**SnO (single layer) and the biaxial strain in its plane needed for a target electron affinity**

At which biaxial strain in its plane does the electron affinity of SnO (single layer) reach 2.307 eV, within 0.020 eV? Calculations with PBEsol in SIESTA 5.4.2 answer this. Only the settings 0, +1.5, +3 and +6 % are available for calculation.

We start at +3 % and obtain 2.459 eV. That is too high, and one run does not show which way to go, so we try 0 %. It gives 2.236 eV. Drawing a straight line through the two latest points puts the target near +1.0 %. At +1.5 %, the nearest setting we can use, the value is 2.300 eV. That is within the tolerance, so the search stops here.